The task is to find which of 10 crystals that contain antimony has a minimum direct gap of 1.594 eV, within 0.010 eV. The minimum direct gap is computed with LDA in GPAW, one candidate at a time. Before these calculations, all structures had been relaxed with rev-vdW-DF2. The table below gives the known mean atomic mass of each candidate.

```
candidate           mean atomic mass (u)
InGe2SbSe5 (P3m1)                     86
B3SbN2 (P31m)                         30
GaGe2SbS5 (P3m1)                      55
Ge2BiSb3Te8 (Cm)                     124
ScGeSb3Te7 (P3m1)                    115
MnSbS3 (C2/m)                         55
Sn2SbS2I3 (Cmc2_1)                   100
YGe2SbTe5 (P3m1)                     110
GeBi3SbSe7 (P3m1)                    115
Ge2SbAsS5 (P3m1)                      56
```

In earlier results for crystals that contain antimony, candidates with a higher mean atomic mass mostly showed a smaller minimum direct gap. That trend guides the selection here.

The first candidate is Sn2SbS2I3, and its minimum direct gap comes out at 0.512 eV. The result falls short, so we pick GaGe2SbS5, with a lower mean atomic mass of 55 u. Its result is 0.502 eV. GaGe2SbS5 went the wrong way, contrary to the rule of thumb. Clearly the mean atomic mass does not decide everything here, and we carry on. Since the value is too low, the next choice is B3SbN2, whose mean atomic mass of 30 u is lower. It yields 1.588 eV. This crystal meets the target of 1.594 eV within the tolerance, so it is the one we were looking for, found after three runs.